We seek the pressure at which Li2Te (antifluorite) attains a mean nearest-neighbour distance of 2.7072 Å to within 0.0060 Å, determining it through PBEsol calculations in Quantum ESPRESSO 7.5. Calculations are available only at 0, 1.5, 3 and 4.5 GPa, so the answer has to be drawn from these settings.

At 0 GPa, the initial calculation yields 2.7912 Å. The result so far was too high, and since pressure usually brings the atoms closer together, the next run used 3 GPa, which gave 2.7076 Å. This lies within the tolerance, and the search ended there.